Which of 14 crystals of space group P6_3/mmc comes to a density of 12.55 g/cm³, give or take 0.40 g/cm³? To find out, LDA calculations in VASP 6.6.1 are run for one candidate at a time. The mean atomic mass of every candidate is already known and is listed below.

\begin{tabular}{lr}
\hline
candidate & mean atomic mass (u) \\
\hline
NaH & 12.0 \\
HfB & 94.7 \\
Rh & 102.9 \\
Pd & 106.4 \\
BP & 20.9 \\
KF & 29.0 \\
SiB2 & 16.6 \\
KBr & 59.5 \\
CaSe & 59.5 \\
Li & 6.9 \\
KCl & 37.3 \\
BaSn3 & 123.4 \\
CdTe & 120.0 \\
Cu3Sn & 77.3 \\
\hline
\end{tabular}

The choice is guided by earlier results for crystals of space group P6_3/mmc, in which the mean atomic mass and the density mostly rise together. Starting with SiB2, the calculation gives 3.05 g/cm³. As the result is too low, the search moves to a higher mean atomic mass and takes Pd (106.4 u), which comes out at 12.43 g/cm³. The value is close enough to the target of 12.55 g/cm³, so the search ends with this crystal.